# Choosing the biaxial strain in the (110) plane that gives Mg3FeTe4 (P-4m2) a target mean nearest-neighbour distance

The task: find the biaxial strain in the (110) plane at which Mg3FeTe4 (P-4m2) has a mean nearest-neighbour distance of 2.6811 Å, give or take 0.0009 Å. Each trial is an LDA calculation run in VASP 6.6.1. Keep in mind that results can be obtained for 0, +1.2, +2.4 and +3.6 % only, so those are the settings we can check.

Run one is at 0 % and yields 2.6697 Å. The value so far is too low. Since stretching a crystal usually moves its atoms apart, the next setting should be +1.2 %. It gives 2.6756 Å.

A linear estimate from the last two runs puts the target at roughly +2.3 %. The nearest setting we can use is +2.4 %, which gives 2.6815 Å. This is within the tolerance, so the search ends here.